A search for a given density of states near the Fermi level among crystals that contain magnesium

In this exercise, the density of states near the Fermi level of 12 crystals that contain magnesium is calculated one at a time with PBE+D3(BJ) in GPAW until one comes within 0.03 states/eV per atom of 0.80 states/eV per atom.

Each candidate's mean atomic mass is given below. It does not need to be calculated:

| candidate | structure | mean atomic mass (u) |
|---|---|---|
| MgSnI2O2 | Pmm2 | 71.47 |
| MgMnPCl | R3m | 36.42 |
| LaMg | CsCl type | 81.61 |
| LuMg | CsCl type | 99.64 |
| MgCuPCl | R3m | 38.57 |
| Mg2BiTe2 | P6_3/mmc | 102.56 |
| MgGeI2O2 | Pmm2 | 63.79 |
| MgCuO2 | P4mm | 29.96 |
| SrMgSi | P-6m2 | 46.67 |
| MgPbI2O2 | Pmm2 | 86.22 |
| MgSe3N | R-3 | 55.05 |
| MgSiI2O2 | Pmm2 | 56.36 |

To pick the next candidate, we use a trend seen in earlier results for crystals that contain magnesium: a higher mean atomic mass mostly comes with a higher density of states near the Fermi level.

1. First, MgSe3N is calculated, giving 0.17 states/eV per atom.
2. With the value below the target, Mg2BiTe2 is chosen for its higher mean atomic mass of 102.56 u. It yields 0.81 states/eV per atom.

Here the search ends, since this is the crystal we wanted.